### Search for a wanted effective electron mass among crystals of four elements

Among 10 crystals of four elements, the task is to find one with an effective electron mass of 0.121 mₑ, within 0.010 mₑ. The effective electron mass is calculated with MS2 in GPAW, one candidate at a time. The crystal structures had been relaxed with PBE before these calculations were run. Earlier calculations give the band gap of each candidate, as listed below.

```
candidate,band gap (eV)
B3SbAsP (P3m1),0.8
ZrHfGe2O8 (I-4m2),4.5
AlIn2As2P (Cm),0.9
Mg3Zn2CdTe6 (P3m1),1.4
MgZnCdTe3 (P3m1),1.2
MgZnCdS3 (P3m1),2.1
MgZnCdSe3 (P3m1),1.4
NaLiBrCl (R3m),5.2
Al3SbAsP (P3m1),0.9
GaCuAsCl (I2_12_12_1),0.4
```

Earlier results for crystals of four elements show that those with a larger band gap mostly have a larger effective electron mass. This guides the choice of candidates.

First, MgZnCdS3 is calculated, giving 0.206 mₑ. The result is above the target. We therefore move to a crystal with a smaller band gap, namely MgZnCdTe3 (1.2 eV), which gives 0.123 mₑ. This crystal meets the requirement, and the search ends here.